Finding a crystal with a given band gap among crystals of space group P312

Which crystal has a band gap of 2.070 eV, within 0.070 eV? There are 8 crystals of space group P312 to choose from. We calculate the band gap for one at a time, with PBEsol in FLEUR. The crystal structures were relaxed beforehand with r2SCAN. The mean atomic mass of each candidate is already known. It is listed below.

| candidate | mean atomic mass (u) |
|---|---|
| CdMoSnO6 | 47.0 |
| Al10WMo | 45.8 |
| BaBiAsO6 | 57.5 |
| TiAl10W | 41.8 |
| SrBiAsO6 | 51.9 |
| HfCdMoO6 | 53.6 |
| TaAl10W | 52.9 |
| NbAl10W | 45.5 |

Among crystals of space group P312, a higher mean atomic mass mostly goes with a larger band gap. This is known from earlier results, and it guides our choice.

First we calculate SrBiAsO6. This gives 1.746 eV. We are too low. A crystal with a higher mean atomic mass should help. HfCdMoO6 has 53.6 u and gives 2.115 eV. This crystal meets the target of 2.070 eV. We stop after two runs.